Calculations with PBE+D3(BJ) in VASP are used to locate the biaxial strain in the (0001) plane at which the density of MoSeS (P-3m1) equals 6.188 g/cm³ to within 0.020 g/cm³. Runs are available only at 0, +1.2, +2.4 and +3.6 %.

We begin at +1.2 % and obtain 6.080 g/cm³. The current value is too low, and stretching a crystal usually lowers its density. This points to 0 % as the next setting. It gives 6.200 g/cm³. This meets the target of 6.188 g/cm³ within the allowed deviation. No further runs are needed. Between the runs, the interpolated setting for exactly 6.188 g/cm³ is about +0.12 %.